**Finding the biaxial strain in the (100) plane that gives Ba2CaWS6 (I4/m) the right density**

At what biaxial strain in the (100) plane does Ba2CaWS6 (I4/m) arrive at a density of 4.66 g/cm³, give or take 0.01 g/cm³? The search below answers this with CHGNet 0.3.0+D3(BJ) calculations in the chgnet package. Because runs can only be performed at 0, +1, +2 and +3 %, the question comes down to choosing among these settings.

The search begins at 0 %, where the result is 4.71 g/cm³.

So far the result is too high. Physics offers a guide here: stretching a crystal usually lowers its density. Following that hint, the next run uses +2 % and yields 4.66 g/cm³. This settles the question: at +2 % the value comes to 4.66 g/cm³, within range of 4.66 g/cm³, and it took two runs to get there.